Which share of Zn replaced by Mg gives Zn2SnO4 (spinel) a Poisson's ratio of 0.360? A result within 0.003 counts as a hit. Runs are made with r2SCAN+D3(BJ)-ATM in the unnamed code. Only a fixed set of settings is available. These are 0, 25, 50, 75 and 100 %.

The first run is at 50 %. It gives 0.335. The value is too low. To find the direction, we try 25 %. This gives 0.349. A straight line through the last two runs reaches the target at about 5 %. The nearest available setting is 0 %. It gives 0.362. The result agrees with 0.360 within the tolerance. The search ends after three runs.

The table below lists all runs described above, in the order in which they were made.

```
share replaced (%)  Poisson's ratio
50                            0.335
25                            0.349
0                             0.362
```